The search varies the biaxial strain in the (001) plane until the in-plane stress of Ni4B3 (C2/c) matches -9.64 GPa within 0.80 GPa, using MACE-MPA-0 in MACE. Only the settings -2, -1, +1 and +2 % are available for this search.

The initial setting is +1 %, and the result is 3.93 GPa. The current value is too high. It is known that more stretching needs more tensile stress. This points the search to -1 %, and the run there gives -4.49 GPa.

The last two runs, joined by a straight line, point to about -2.2 %. The search takes -2 %, the nearest available, and obtains -9.52 GPa. This meets the target of -9.64 GPa within the tolerance, so no further run follows.